At which biaxial strain in the (0001) plane does the volume per atom of SrGaGeH (P3m1) come to 19.87 Å³, within 0.03 Å³? We answer this with calculations using PET-MAD-S 1.6 in UPET 0.3.1. The setup permits runs at 0, +1, +2 and +3 %. No intermediate or further settings enter the calculation.

The first run, at 0 %, gives 19.19 Å³. So far the value is too low. We know that stretching a crystal usually gives it more volume. The next run therefore uses +2 % and returns 19.68 Å³. A straight line through the last two runs reaches the target at about +2.8 %. The nearest available setting is +3 %, and it gives 19.88 Å³. The run at +3 % yields 19.88 Å³, which lies within the tolerance. The search ends after three runs.